### Finding the strain along [1-100] under uniaxial stress that gives Sc2Ge2Te5 (P-3m1) a target effective hole mass

Which strain along [1-100] under uniaxial stress brings the effective hole mass of Sc2Ge2Te5 (P-3m1) to 0.611 mₑ, within 0.010 mₑ? The answer is sought with rVV10 in the unnamed code. Calculations are available only at the following settings: 0, +1, +2 and +3 %.

The search begins at 0 %, with a result of 0.818 mₑ.

Starting at an extreme setting gave a value above the target. The remaining candidates therefore all lie on one side, and +2 % is tried next. The result is 0.676 mₑ.

Drawing a straight line through the last two results puts the target near +2.9 %. At the nearest setting, +3 %, the result is 0.606 mₑ.

Here the result meets the tolerance, and the search ends.

All runs from this section are collected in the following table in the order they were carried out.

| strain (%) | hole mass (mₑ) |
|---|---|
| 0 | 0.818 |
| 2 | 0.676 |
| 3 | 0.606 |